# Finding a wanted effective hole mass among crystals that contain boron

Target: an effective hole mass of 0.192 mₑ, within 0.020 mₑ, among 9 crystals that contain boron. Candidates are computed in turn with PBEsol in VASP.

The table lists the minimum direct gap of each candidate, as known from earlier calculations.

\begin{tabular}{lrr}
\hline
candidate & structure & minimum direct gap (eV) \\
\hline
Al3GaB2N6 & P31m & 3.851 \\
Al3GaB2P6 & P31m & 1.312 \\
YGa2BN4 & Cm & 1.510 \\
AlB2As3 & Imm2 & 0.638 \\
B2SbAs & Cm & 0.554 \\
NaBS2 & P2\_1/c & 2.022 \\
Al3BAs4 & Amm2 & 0.396 \\
AlBSbP & P3m1 & 1.115 \\
LiBC & P6\_3/mmc & 1.340 \\
\hline
\end{tabular}

Since a larger minimum direct gap has mostly meant a larger effective hole mass for crystals that contain boron in earlier results, the next candidate is picked by its minimum direct gap. Al3GaB2N6 comes first. Its effective hole mass is 0.703 mₑ. The result is too high. Next comes NaBS2, whose minimum direct gap is smaller (2.022 eV). It gives 0.734 mₑ. Against the rule of thumb, NaBS2 lands further from the target. The minimum direct gap alone does not decide the result, and the search continues. To come down, the next choice is B2SbAs, whose minimum direct gap of 0.554 eV is smaller. It gives 0.297 mₑ. To come down, the next choice is Al3BAs4, whose minimum direct gap of 0.396 eV is smaller. It gives 0.185 mₑ. This crystal fits the target, so the search stops here.